The task is to find, among 11 crystals of two elements, a crystal with a mean nearest-neighbour distance of 2.2037 Å, within 0.0300 Å. Candidates are calculated one at a time with AM05 in VASP 6.6.1.

The mean atomic mass of each candidate is already known and is listed below.

| candidate | structure | mean atomic mass (u) |
|---|---|---|
| GeC | P3m1 | 42.3 |
| ZrO2 | fluorite | 41.1 |
| Rb2O | antifluorite | 62.3 |
| SnO2 | P4_2/mnm | 50.2 |
| HfC | rock salt | 95.3 |
| Ti3Mn | Cu3Au type | 49.6 |
| Co2Si | P6_3/mmc | 48.7 |
| CoGe2 | Cmce | 68.1 |
| GeN2 | Pa-3 | 33.5 |
| MoC2 | P6_222 | 40.0 |
| Ru2Si | P6_3/mmc | 76.7 |

Among crystals of two elements, those with a higher mean atomic mass have mostly had a larger mean nearest-neighbour distance in earlier results, and the search uses this as a guide. First, Ti3Mn is calculated. Its mean nearest-neighbour distance is 2.7786 Å. Too high. Moving to a lower mean atomic mass, the next candidate is GeN2 (33.5 u), with a result of 1.6312 Å. Drawing a straight line through the two latest results gives a mean atomic mass of roughly 41.5 u. Among the candidates left, ZrO2 (41.1 u) is closest and gives 2.1943 Å. This matches the target within the tolerance, so this crystal is the one sought.